# Finding a crystal with a given formation energy among crystals of three elements

The aim is to find, among 14 crystals of three elements, one with a formation energy of -0.47 eV/atom, within a tolerance of 0.09 eV/atom. The calculations use PBEsol in VASP 6.6.1 and are done one candidate at a time.

The mean nearest-neighbour distance of each candidate is known from earlier calculations and is listed below.

| candidate | mean nearest-neighbour distance (Å) |
|---|---|
| TiIrAs (half-Heusler) | 2.5440 |
| Al4As3P (P3m1) | 2.4234 |
| Sc2ZnCd (Heusler) | 2.9456 |
| CrGaF5 (Immm) | 1.8958 |
| In4Cu3Au (P3m1) | 2.6618 |
| Nb3RuO8 (R-3) | 2.0293 |
| RbGdSe2 (R-3m) | 3.0169 |
| HfTiC2 (P4/nmm) | 2.1597 |
| CoRuMo2 (P3m1) | 2.5803 |
| In4SiO8 (C2/m) | 1.9675 |
| In6I3N (Fm-3m) | 2.7808 |
| CoNiSi4 (P4/nmm) | 2.2921 |
| AgHgBr2 (R3m) | 2.7061 |
| Mn2GaPt (Pmmm) | 2.6201 |

We rely on a trend seen in earlier results for crystals of three elements. Those with a larger mean nearest-neighbour distance mostly have a higher formation energy.

For the first candidate, AgHgBr2, the formation energy comes out as -0.23 eV/atom. The result lies above the target, so the search moves to a smaller mean nearest-neighbour distance. Mn2GaPt, at 2.6201 Å, gives -0.24 eV/atom. The value is too high, which points to a smaller mean nearest-neighbour distance. The next choice, CoRuMo2 at 2.5803 Å, yields 0.20 eV/atom. The rule of thumb fails for CoRuMo2, whose result lies further from the target. So the mean nearest-neighbour distance is not the only thing that counts. We continue the search. Since the result exceeds the target, the next choice is CoNiSi4, whose mean nearest-neighbour distance of 2.2921 Å is smaller. It yields -0.55 eV/atom. This is the crystal we were looking for, and the search ends here.